ZnS (P6_3mc): the pressure that gives a band gap of 2.19 eV within 0.01 eV is sought. Each run uses PBEsol in Quantum ESPRESSO. The available settings are 0, 1.5, 3 and 4.5 GPa, and no others can be run.

First run at 0 GPa gives 2.12 eV. Run one sat at the edge of the available settings and came out too low. With one side left to search, 3 GPa is next. Result: 2.27 eV. A straight line through the last two runs reaches the target near 1.4 GPa. Nearest available setting 1.5 GPa gives 2.19 eV. That meets the target of 2.19 eV within tolerance. Search closed after three runs.

All runs described above are listed below in the order they were made.

```json
[
  {"pressure (GPa)": 0, "band gap (eV)": 2.12},
  {"pressure (GPa)": 3, "band gap (eV)": 2.27},
  {"pressure (GPa)": 1.5, "band gap (eV)": 2.19}
]
```